## Which of the crystals that contain magnesium has the shear modulus I am after

I want to find which of 13 crystals that contain magnesium has a shear modulus of 36.47 GPa, within 3.00 GPa. I calculate the shear modulus for one candidate at a time with MACE-MPA-0 in MACE 0.3.16.

Here is the formation energy of each candidate, as known from earlier work:

| candidate | structure | formation energy (eV/atom) |
|---|---|---|
| MgZrHfO5 | Amm2 | -3.4034 |
| Mg3BiAs2P | P-6m2 | -0.1986 |
| Mg2ZnCd3O6 | C2/m | -1.7163 |
| MgHfAl2O6 | P-3m1 | -3.0942 |
| Mg3Sn | P6_3/mmc | -0.1136 |
| Mg6ScAl2GaO12 | Pm | -2.7313 |
| LuMgZn2 | Heusler | -0.3080 |
| Mg3FeS8 | R-3 | -0.7420 |
| CaMgHf2P4 | P4/mmm | -0.9549 |
| Mg4Te3Se | P-4m2 | -0.9790 |
| CaMgSi2O6 | R-3 | -2.9188 |
| Mg4ZnO5 | I4/m | -2.5598 |
| Mg4HfSnO8 | P2/m | -2.7582 |

Previous results for crystals that contain magnesium link a higher formation energy with a lower shear modulus in most cases, and I choose the next candidate with that in mind. I started with Mg3FeS8 and got 41.61 GPa. Too high. I moved to LuMgZn2, whose formation energy is higher (-0.3080 eV/atom), and got 37.48 GPa. This is within tolerance, so the search ends here after two runs.